On the choice of strain along [111] under uniaxial stress for a specified volume per atom in Zr3Sn (Fm-3m)

Calculations with PBE, carried out in CP2K, are used to find the strain along [111] under uniaxial stress at which Zr3Sn (Fm-3m) has a volume per atom of 22.787 Å³, to within 0.020 Å³. At settings other than 0, +1.5, +3 and +4.5 %, no runs could be done.

Starting at +3 %, one obtains 22.634 Å³.

The current result is too low, and stretching a crystal usually gives it more volume. This fixes the side on which the next setting is chosen. At +4.5 % the calculation gives 22.780 Å³. The result therefore agrees with the target of 22.787 Å³ within the tolerance, and no further run is needed.